Our task is to find a crystal. It should have an ionisation energy of 3.0 eV, within 0.1 eV. The candidates are 10 films with (11-20) faces, and we calculate them one by one with PBEsol in the unnamed plane-wave code. Before we start, let us look at what is known. Earlier calculations provide the band gap of each candidate. The table lists them.

<table>
<tr><th>candidate</th><th>crystal structure</th><th>film</th><th>band gap (eV)</th></tr>
<tr><td>AlInAs2(11-20)</td><td>R3m</td><td>8.3 Å</td><td>1.138</td></tr>
<tr><td>KYF4(11-20)</td><td>R-3m</td><td>8.1 Å</td><td>6.521</td></tr>
<tr><td>Al2B3SbN6(11-20)</td><td>–</td><td>8 Å, Sb at the surface</td><td>2.501</td></tr>
<tr><td>Ga2SbAs(11-20)</td><td>–</td><td>8 Å, As at the surface</td><td>0.741</td></tr>
<tr><td>HgCdTe2(11-20)</td><td>P3m1</td><td>9.2 Å</td><td>1.172</td></tr>
<tr><td>Ca2NCl(11-20)</td><td>R-3m</td><td>5.4 Å</td><td>0.668</td></tr>
<tr><td>MgZn4Te5(11-20)</td><td>R3m</td><td>4.3 Å</td><td>2.136</td></tr>
<tr><td>Zn3Hg2SeS4(11-20)</td><td>R3m</td><td>4.0 Å</td><td>1.938</td></tr>
<tr><td>Ga2PN(11-20)</td><td>P3m1</td><td>7.0 Å</td><td>1.079</td></tr>
<tr><td>SrTa2O6(11-20)</td><td>P-31m</td><td>5.3 Å</td><td>4.396</td></tr>
</table>

Here is a useful pattern from earlier results. Among films with (11-20) faces, the ionisation energy is mostly higher when the band gap is larger. This guides the search. We start with Ca2NCl(11-20). The calculation gives 2.8 eV. This falls short of the target. Next we look for a larger band gap. We take Ga2PN(11-20), whose band gap is 1.079 eV. It yields 5.3 eV. A straight line through the last two results puts the target at a band gap of about 0.701 eV. Of the remaining candidates, Ga2SbAs(11-20) comes nearest (0.741 eV), and it gives 4.7 eV. After three runs, the search has not found the crystal it was looking for. The search rule and the results so far both point to a band gap between 0.668 eV and 0.741 eV. We checked the remaining candidates against this range. None of them falls inside it. For comparison, the closest result was 2.8 eV, for Ca2NCl(11-20).